**Finding the share of S replaced by Se at which LiGaS2 (I-42d) reaches a target effective hole mass**

For LiGaS2 (I-42d), we look for the share of S replaced by Se that brings the effective hole mass to 0.608 mₑ, within 0.006 mₑ. The runs are done with r2SCAN in the unnamed plane-wave code. Runs can only be done at 25, 50, 75 and 100 %. Nothing in between is available.

The search begins at 100 %, with a result of 0.489 mₑ. Run 1 was at an end of the available range. The value was too low. The search continues on the one remaining side. Setting 50 % gives 0.576 mₑ. A straight line through the two latest runs crosses the target at about 32 %. The run at 25 %, nearest to this, gives 0.607 mₑ. This meets the tolerance, which ends the search after three runs.